Selection from rhenium vacancies by defect formation energy

To identify which of 13 rhenium vacancies has a defect formation energy of 4.97 eV, within 0.50 eV, candidates are calculated singly with PBEsol in VASP.

The table lists the outward shift of the neighbours of the candidates, as obtained in earlier calculations.

```
candidate  crystal structure                        defect  mean outward shift of neighbours (Å)
Ru3Re               P6_3/mmc  Re vacancy, cell of 23 atoms                                -0.009
NbReSi                 P-62m  Re vacancy, cell of 26 atoms                                -0.180
AlRe2                 I4/mmm  Re vacancy, cell of 26 atoms                                -0.028
Re2C                P6_3/mmc  Re vacancy, cell of 23 atoms                                 0.011
VReB4                  P-6m2  Re vacancy, cell of 23 atoms                                 0.020
ReB2                P6_3/mmc  Re vacancy, cell of 23 atoms                                -0.022
Ti2ReB2               P4/mbm  Re vacancy, cell of 29 atoms                                -0.004
Re                       hcp  Re vacancy, cell of 35 atoms                                -0.024
ReO3               ReO3 type  Re vacancy, cell of 31 atoms                                 0.100
ReMoTe2S2               Imm2  Re vacancy, cell of 23 atoms                                -0.122
Re3As2S3               P-62m  Re vacancy, cell of 23 atoms                                 0.016
ReWO6                 P4/mmm  Re vacancy, cell of 31 atoms                                 0.055
ReSeS                  F-43m  Re vacancy, cell of 23 atoms                                -0.030
```

Among rhenium vacancies, those with a larger outward shift of the neighbours have mostly had a higher defect formation energy in earlier results, and the search uses this as a guide.

The search starts with the Re vacancy in Ru3Re, which gives 3.80 eV.

Since the value falls short of the target, a crystal with a larger outward shift of the neighbours is chosen next. This is the Re vacancy in Re2C, at 0.011 Å, which gives 4.75 eV.

The search ends here, since this crystal meets the target within the tolerance.